We are looking for a crystal among 11 crystals of space group P-3m1 that contain tin whose minimum optical phonon frequency is 45 cm⁻¹, to within 3 cm⁻¹. Each candidate is calculated with PBEsol in SIESTA, one after the other.

To guide the choice, the table gives the mean atomic mass of every candidate, which we already have.

```
candidate  mean atomic mass (u)
CoCu5Sn6                  90.74
CdAuSn2                  136.70
CuAg3Sn4                 107.75
Cd2SnS3                   73.28
NiPdSn2                  100.63
Au3Sn2Sb4                146.15
Cd2SnSe3                  96.74
Hg2SnS3                  102.68
Au3Pd4Sn2                139.33
NiAgSn2                  101.00
Cu5AuSn6                 102.25
```

For crystals of space group P-3m1 that contain tin, previous results suggest that the mean atomic mass and the minimum optical phonon frequency tend to move in opposite directions: a higher mean atomic mass mostly means a lower minimum optical phonon frequency. The search makes use of this. The first candidate is CuAg3Sn4, and its minimum optical phonon frequency comes out as 55 cm⁻¹. The result is above the target, which points to a crystal with a higher mean atomic mass. Next is CdAuSn2 (136.70 u), giving 68 cm⁻¹. The result for CdAuSn2 moved away from the target, against the rule of thumb, so the mean atomic mass is not all that counts. Since the value is too high, we picked Au3Sn2Sb4, which has a higher mean atomic mass of 146.15 u. The result is 31 cm⁻¹. The last two results define a straight line that reaches the target at a mean atomic mass of about 142.57 u. Among those left, Au3Pd4Sn2 is closest (139.33 u), and its result is 46 cm⁻¹. This crystal is the one we were looking for, so the search stops here.